The task was to determine the biaxial strain in the (0001) plane that brings the strain normal to the plane of MnZnSeS (P3m1) to -1.24 % within 0.10 %. I used PBE in VASP for this. As it stands, we can compute results at -1.6, -0.8, +0.8 and +1.6 % and at no other settings.

I began at -0.8 %, which gave 0.65 %. It is known that a crystal that is stretched in a plane usually gets thinner across it. As the value was too high, the next run used +1.6 %, and the result was -1.27 %. The target is therefore reached at +1.6 %, where the value is -1.27 %. This required two runs. If one interpolates between the runs, a value of exactly -1.24 % corresponds to about +1.562 %.